The volume per atom of GeN2 (Pa-3) as a function of pressure: locating the target

This part of the work searches over pressure for GeN2 (Pa-3) until its volume per atom matches 8.42 Å³ to within 0.03 Å³, using PBEsol calculations in VASP 6.6.1. For now, the set of settings we can run is limited to 0, 5, 10, 15 and 20 GPa.

We started at 0 GPa and got 8.56 Å³. So far the result is too high. Since pressure lowers the volume per atom, we moved to 10 GPa next, and that gave 8.26 Å³.

Drawing a straight line through the last two results puts the target near 4.7 GPa. We ran the closest available setting, 5 GPa, and got 8.41 Å³. That result falls inside the tolerance, which completes the search.

The runs above are summed up in the table that follows, in the order we ran them.

```
pressure (GPa)  volume per atom (Å³)
0                               8.56
10                              8.26
5                               8.41
```